For Al2Ru (Fddd), which biaxial strain in the (100) plane brings the volume per atom to 13.611 Å³, give or take 0.020 Å³? We find out by running PBEsol in the unnamed plane-wave code. In this set of calculations, runs are possible at -1, -0.5, 0, +0.5 and +1 % and nowhere in between.

Starting at −1 %, we obtain 13.499 Å³. We are too low at the moment. Recall that stretching a crystal usually gives it more volume. Following that, we try 0 % next, which gives 13.701 Å³. From a linear estimate, the target should lie near −0.45 %. The closest setting available is −0.5 %, giving 13.600 Å³. This lands close enough to 13.611 Å³, and we stop.